# Setting the pressure for a target change in volume per atom in Zn2InCuSe4 (I-42m)

Which pressure brings the change in volume per atom of Zn2InCuSe4 (I-42m) to −2.242 %, give or take 0.100 %? Runs with PET-MAD-S 1.6+D3(BJ) in UPET 0.3.1 settle it. The available runs cover 0.5, 1, 1.5 and 2 GPa and nothing in between.

A first run at 2 GPa returns −2.978 %.

The search began at one boundary of the settings, where the value proved too low. Moving to the only side left, it tries 1 GPa and finds −1.551 %.

Drawing a straight line through the last two points puts the target near 1.48 GPa. The closest setting we can use is 1.5 GPa, and it yields −2.279 %.

This result falls inside the tolerance, and the search stops here.

Listed below, in order of execution, are the runs that the text has just walked through.

| pressure (GPa) | change in volume (%) |
|---|---|
| 2 | −2.978 |
| 1 | −1.551 |
| 1.5 | −2.279 |